Here we search among 11 crystals of space group P-3m1 that contain sulfur for one with a density of 5.20 g/cm³, within 0.08 g/cm³. Each candidate is calculated in turn with rVV10 in VASP 6.6.1.

Each candidate comes with a known mean atomic mass, as listed below.

| candidate | mean atomic mass (u) |
|---|---|
| PtSn3S8 | 67 |
| NbSn2S6 | 58 |
| Sn3Se2S4 | 71 |
| TiVS4 | 38 |
| V3Se2S4 | 49 |
| Hf3SnS8 | 76 |
| ReSnSe2S2 | 88 |
| Ge3Se2S4 | 56 |
| ZrTiS4 | 45 |
| Nb3SnS8 | 54 |
| NbSnSe2S2 | 72 |

Previous results for crystals of space group P-3m1 that contain sulfur point to a simple trend, in which those with a higher mean atomic mass mostly also have a higher density. The choice of candidates follows this trend.

TiVS4 goes first, with a density of 3.37 g/cm³.

To bring the result up, we choose Sn3Se2S4, whose mean atomic mass is higher at 71 u. The calculation gives 4.80 g/cm³.

A straight line through the last two results puts the target at a mean atomic mass of about 80 u. Of the candidates left, Hf3SnS8 comes nearest (76 u), and it gives 5.47 g/cm³.

Drawing a straight line through the last two points, we expect the target at a mean atomic mass of roughly 74 u. NbSnSe2S2, with 72 u, is nearest among those left. Its result is 5.20 g/cm³.

This crystal meets the target of 5.20 g/cm³ within the tolerance, which ends the search after four runs.